**Finding a target lattice parameter a among crystals with the cubic perovskite structure**

Among 10 crystals with the cubic perovskite structure, we seek one whose lattice parameter a is 4.0224 Å, to within 0.0500 Å. Runs in VASP with PBE give the lattice parameter a candidate by candidate.

The following list shows the mean atomic mass, known for all candidates.

| candidate | mean atomic mass (u) |
|---|---|
| MgWSe3 | 89.0 |
| NbVTe3 | 105.3 |
| NbPdRe3 | 151.6 |
| SrTiO3 | 36.7 |
| CsRuSi3 | 63.6 |
| CoCuBr3 | 72.4 |
| SrErAs3 | 95.9 |
| TiNbTe3 | 104.7 |
| BaLiF3 | 40.3 |
| RbVSe3 | 74.7 |

Earlier results for crystals with the cubic perovskite structure show a trend: the mean atomic masses and lattice parameters a mostly rise together. This trend steers the choice of the next candidate. The search begins with NbVTe3, whose lattice parameter a is 5.4021 Å. The value is too high. Next comes SrTiO3, with a lower mean atomic mass of 36.7 u, and it gives 3.9673 Å. The linear estimate from the last two results is a mean atomic mass of about 39.3 u. The nearest remaining candidate is BaLiF3, at 40.3 u, which gives 4.0449 Å. This crystal meets the target of 4.0224 Å. The search ends after three runs.